We are looking for a crystal among 11 films with (11-20) faces with an ionisation energy of 5.18 eV, give or take 0.10 eV. Each candidate is calculated in turn with r2SCAN in the unnamed plane-wave code. Here is the band gap of each candidate, taken from earlier calculations.

```
candidate,crystal structure,film,band gap (eV)
CaCu2S2(11-20),P-3m1,7.7 Å,1.6
Al2SbP(11-20),P3m1,10.2 Å,1.3
AlInBiAs(11-20),R3m,20.1 Å,0.4
Pb5Te3Se2(11-20),R-3m,6.7 Å,0.3
SrZrO2(11-20),R3m,5.4 Å,0.2
RbKY2F8(11-20),–,"8 Å, Rb at the surface",7.2
NaCrS2(11-20),R-3m,7.1 Å,0.6
BaSrO2(11-20),R-3m,7.6 Å,2.2
SiGe(11-20),P3m1,"4.0 Å, H-capped",2.4
NaCrSe2(11-20),R-3m,7.4 Å,0.4
NaAlO2(11-20),R-3m,5.7 Å,4.5
```

In earlier results for films with (11-20) faces, the crystals with a higher ionisation energy were mostly the ones with a larger band gap, so we use the band gap to guide the search.

The first candidate, AlInBiAs(11-20), gives 4.69 eV.

That is too low, so we pick a crystal with a larger band gap next: Al2SbP(11-20), whose band gap is 1.3 eV. It gives 5.16 eV.

This is close enough to the target of 5.18 eV, so the search ends with this crystal after two runs.